To find a crystal among 14 crystals of space group I-4m2 that contain tellurium with a band gap of 1.88 eV (within 0.08 eV), I calculated candidates one at a time using PBE in the unnamed code. The table lists the known mean atomic mass for each candidate.

```
candidate,mean atomic mass (u)
Be3Te2Se,60.2
SnTe,123.2
GaBiTe2Se,122.6
ScInTeSe,91.6
Cd3TeSe2,103.8
ZnCd2Te3,112.2
MgZn2TeSe2,73.4
HgTe,164.1
Be3TeSe2,52.1
In2TeBr4,96.7
Cd3Te2Se,111.9
GeSb2Te4,118.1
ZnBe2Te3,77.7
Bi2Te2O,137.8
```

Earlier results for crystals of space group I-4m2 that contain tellurium show that those with a higher mean atomic mass mostly have a smaller band gap, which helps guide the choice.

For ZnCd2Te3, the first candidate, the calculation gives 0.66 eV. The value falls short, so the choice falls on MgZn2TeSe2, which has a lower mean atomic mass of 73.4 u. It gives 1.19 eV. To bring the value up, Be3TeSe2 is next, as its mean atomic mass is lower (52.1 u). The result is 2.18 eV. The last two results, joined by a straight line, reach the target at a mean atomic mass of about 58.6 u. So next is Be3Te2Se, with 60.2 u, giving 2.04 eV. So the search ends without a match. Going by the results so far and the rule that guided the search, the crystal we want should have a mean atomic mass between 60.2 u and 73.4 u, but none of the untried candidates lies in that window. The closest I got was Be3Te2Se, at 2.04 eV.